Which strain along [100] under uniaxial stress puts the transverse strain of InCd3 (Immm) at 0.269 %, within 0.050 %? Calculations with PBEsol in GPAW settle it. Runs are only available at -1.6, -0.8, +0.8 and +1.6 %.

I started at +1.6 % and got -0.456 %.

The value is too low, and since a crystal that is stretched in one direction usually shrinks across it, the next run uses +0.8 %. It gives -0.230 %.

The last two runs, joined by a straight line, put the target near -0.97 %. The closest available, -0.8 %, gives 0.242 %.

That is close enough, so the search stops after three runs.